### Thickness of a film with (11-20) faces required for a given ionisation energy of AlGa2SbAs2 (P3m1)

This section determines the thickness of a film with (11-20) faces required for AlGa2SbAs2 (P3m1) to reach an ionisation energy of 5.14 eV within 0.02 eV. All runs were performed in VASP at the r2SCAN level. Of all conceivable settings, runs are possible only at 4.1, 6.2, 8.2 and 10.3 Å.

The first setting tested was 6.2 Å, giving 5.24 eV. Being above the target, this value calls for a second run to show which way to go. At 10.3 Å, 5.08 eV was obtained. As the results at 6.2 Å and 10.3 Å fall on either side of the target, 8.2 Å was calculated next and gave 5.14 eV. The target of 5.14 eV is thereby met within the tolerance, and the search was stopped.